Calculations with r2SCAN+D3(BJ) in GPAW 26.7.0 are made, one candidate after another, to find which of 13 crystals of space group P-6m2 reaches a density of states near the Fermi level of 1.147 states/eV per atom within 0.030 states/eV per atom. Listed below is the mean nearest-neighbour distance of each candidate, as found in earlier calculations.

\begin{tabular}{lr}
\hline
candidate & mean nearest-neighbour distance (Å) \\
\hline
NbGaTe2Se2 & 2.70 \\
ScTaP2Cl2 & 2.60 \\
NbAlTe2Se2 & 2.68 \\
YTaSe4 & 2.72 \\
HfWTe2Se2 & 2.71 \\
ReMoTe2S2 & 2.55 \\
TaBiP2Cl2 & 2.72 \\
NbTeS & 2.64 \\
NbTlTe2Se2 & 2.81 \\
TaSnS4 & 2.53 \\
TaAlSe4 & 2.58 \\
Zn2PH & 2.29 \\
NbInTe2Se2 & 2.77 \\
\hline
\end{tabular}

For crystals of space group P-6m2, previous results indicate that the density of states near the Fermi level is mostly higher where the mean nearest-neighbour distance is larger. The choice of the next candidate is based on this trend. HfWTe2Se2 is calculated first and gives 0.264 states/eV per atom. The value lies below the target. The search therefore turns to NbInTe2Se2, whose mean nearest-neighbour distance of 2.77 Å is larger, and obtains 1.142 states/eV per atom. This crystal is the one sought, and the search concludes after two runs.